On the biaxial strain in its plane required for a given ionisation energy of GeSnS3 (single layer)

Calculations with LDA, performed in GPAW, are used to determine the biaxial strain in its plane at which GeSnS3 (single layer) attains an ionisation energy of 5.82 eV, to within 0.01 eV. Prior to these calculations, all structures were relaxed with r2SCAN. The set of settings at which calculations were possible is limited to 0, +1, +2 and +3 %.

A first run is made at 0 %, giving 5.75 eV. A value that is too low at an extreme setting leaves only one direction open. Accordingly, +2 % was examined next, and it gave 5.82 eV. Since this agrees with the target of 5.82 eV to within the tolerance, the search concludes after two runs.